For Zr2Ni (I4/mcm), the task is to tune the pressure until the product of resistivity and mean free path is 13.5 ×10⁻¹⁶ Ω m² to within 0.1 ×10⁻¹⁶ Ω m². The calculations were done with r2SCAN in the unnamed code. We can only run at 0, 1.5, 3 and 6 GPa, which means the closest match among those is the best we can report.

The first setting tried is 0 GPa, which gives 14.5 ×10⁻¹⁶ Ω m².

That first value was too high, and because it came from the setting at the edge of the range, there's just one direction left to try. 3 GPa came next and gave 13.5 ×10⁻¹⁶ Ω m².

That sits within the tolerance of the target, so no further runs are needed. Total: two runs.